Calculations with LDA (GPAW 26.7.0) were run on one candidate after the other to find which of 11 crystals of space group I-4m2 has a band gap of 1.27 eV, with a tolerance of 0.10 eV. For reference, the table below lists the volume per atom of all candidates, taken from earlier calculations.

| candidate | volume per atom (Å³) |
|---|---|
| GeBi2Se4 | 26.161 |
| Al2GaP3 | 20.092 |
| Sc2GeTe4 | 27.017 |
| TiSnO4 | 12.286 |
| AlGa2N3 | 11.103 |
| Al2GaAs3 | 22.369 |
| GeBiSbSe4 | 25.573 |
| ZrHfO4 | 13.643 |
| Al2InAs2P | 23.034 |
| Zn2HgTe2Se | 26.869 |
| AlGa2P3 | 20.083 |

The choice of candidates was guided by earlier results for crystals of space group I-4m2, in which those with a larger volume per atom mostly show a smaller band gap. The first candidate is Zn2HgTe2Se, with a calculated band gap of 0.23 eV. Below target. Next is Al2GaAs3, chosen for its smaller volume per atom (22.369 Å³), with the result 1.25 eV. This matches 1.27 eV within the tolerance, and the search ends with this crystal.